## Finding the biaxial strain in the (10-10) plane that gives Ti2AlC (P6_3/mmc) a target density

For Ti2AlC (P6_3/mmc), we search for the biaxial strain in the (10-10) plane that gives a density of 3.843 g/cm³ within 0.010 g/cm³, using SevenNet-l3i5 in SevenNet 0.13.0. The data set contains runs at 0, +1.5, +3 and +4.5 % only.

At 0 %, the first calculation yields 3.998 g/cm³. The current value is too high, and stretching a crystal usually lowers its density. The search therefore continues with +1.5 %, where it finds 3.922 g/cm³. The last two runs, joined by a straight line, point to about +3.1 %. The closest available setting, +3 %, gives 3.849 g/cm³. With this result inside the tolerance, the search is complete.

Here, in chronological order, are all the runs covered above.

| strain (%) | density (g/cm³) |
|---|---|
| 0 | 3.998 |
| 1.5 | 3.922 |
| 3 | 3.849 |